At which biaxial strain in the (001) plane does the Fermi velocity of TiAu2 (I4/mmm) reach 2.05 ×10⁵ m/s, within 0.01 ×10⁵ m/s? We answer this with PBEsol calculations in VASP. Only a fixed set of settings can be used. These are -0.8, 0, +0.8 and +1.6 %.

Our first calculation is at +0.8 %. It yields 1.97 ×10⁵ m/s. The result is too low, and one run cannot tell us which way to move. At -0.8 % we get 2.14 ×10⁵ m/s.

Fit a straight line to the last two points. It predicts the target at about +0.05 %. So we try 0 %, which gives 2.05 ×10⁵ m/s. It is within the tolerance. So three runs were enough to reach the target.

The next table gives every run from this text, from first to last.

<table>
<tr><th>strain (%)</th><th>mean Fermi velocity (×10⁵ m/s)</th></tr>
<tr><td>0.8</td><td>1.97</td></tr>
<tr><td>-0.8</td><td>2.14</td></tr>
<tr><td>0</td><td>2.05</td></tr>
</table>